Which of 11 crystals of space group R3m has a transverse speed of sound of 1.877 km/s, within 0.090 km/s? We answer this by calculating the transverse speed of sound with PET-OMat-S in UPET, one candidate after the other.

The table below lists the volume per atom of every candidate, as known from earlier calculations.

```
candidate    volume per atom (Å³)
Mg5Hg3Se4S4                26.399
TiCoPt3Si10                15.707
Mg2Zn5CdS8                 21.621
HfNb2CrC4                  11.010
Ta4Nb3C7                   11.315
Mn2CoCuSb2                 17.637
NiSnAs2                    23.402
Zr2Hf2N3                   13.613
Al3GaInP5                  21.915
GeSnTeSe                   28.486
Al2NiCu4                   12.587
```

In earlier results for crystals of space group R3m, the transverse speed of sound has mostly been lower where the volume per atom is larger, so the volume per atom serves as a guide for picking candidates. For the first candidate, Mg2Zn5CdS8, the calculation gives 2.706 km/s. Since the value is too high, we pick Mg5Hg3Se4S4, whose volume per atom is larger at 26.399 Å³. The calculation gives 1.851 km/s. Since this matches 1.877 km/s within the tolerance, the search ends with this crystal.